Screening crystals that contain nitrogen by density

Which of 11 crystals that contain nitrogen reaches a density of 4.33 g/cm³, within 0.30 g/cm³? We answer this with r2SCAN in GPAW, calculating one candidate at a time.

The table below lists the mean atomic mass of each candidate, which is already known.

| candidate | mean atomic mass (u) |
|---|---|
| V2SiS2N2 (P-6m2) | 31.73 |
| HfMoCN (R3m) | 75.11 |
| SrCN2 (R-3m) | 31.91 |
| Ti3MoN2 (Imm2) | 44.59 |
| Hf3TiNb2N6 (P-3m1) | 71.10 |
| Ga4InN5 (I-4) | 46.37 |
| HfTi4VN6 (P3m1) | 42.08 |
| HfMo2CN2 (P3m1) | 68.40 |
| NaNO3 (R-3c) | 17.00 |
| CuGeSN (P6_3mc) | 45.56 |
| Zn2SiGeN4 (Pc) | 35.94 |

In earlier results, crystals that contain nitrogen whose mean atomic mass is higher mostly show a density that is higher. The choice of candidates relies on this. The search begins with Hf3TiNb2N6, which gives 10.71 g/cm³. The result exceeds the target. We pick Zn2SiGeN4, with a lower mean atomic mass of 35.94 u, and obtain 5.52 g/cm³. A straight line through the last two results puts the target at a mean atomic mass of about 27.88 u. Among the remaining candidates, V2SiS2N2 comes nearest (31.73 u), and it gives 4.53 g/cm³. V2SiS2N2 meets the target with 4.53 g/cm³, after three runs.